At which strain along [100] under uniaxial stress does the maximum atomic spin moment of MnCoPt2 (Pmmm) reach 3.241 μB, within 0.005 μB? Calculations with PBEsol in VASP 6.6.1 answer this. The choice of setting is limited to -3.6, -2.4, -1.2 and 0 %.

The calculation at 0 % comes first. It gives 3.337 μB. Run one used an end setting and came out too high. That leaves settings on one side only. Next is -1.2 %, which gives 3.306 μB. From the last two runs, a straight line puts the target at about -3.7 %. The nearest setting is -3.6 %. There we get 3.238 μB. This meets the target 3.241 μB. No further runs are needed.